### HfN (rock salt): Fermi velocity against pressure

Question: at which pressure does the Fermi velocity of HfN (rock salt) reach 11.670 ×10⁵ m/s, within 0.030 ×10⁵ m/s? We answer this with PBEsol calculations in the unnamed code. Runs can be done at 0, 5, 10 and 20 GPa and nowhere else. Any answer has to come from one of these settings.

At 0 GPa, the first calculation gives 11.041 ×10⁵ m/s. The opening run used one end of the settings. Its value is below what we want. Only the settings on one side can help now. With 10 GPa, the result is 11.377 ×10⁵ m/s.

From a linear estimate, the target lies at about 18.7 GPa. We pick 20 GPa, the nearest available setting, and get 11.676 ×10⁵ m/s. That is close enough to 11.670 ×10⁵ m/s. We stop after three runs.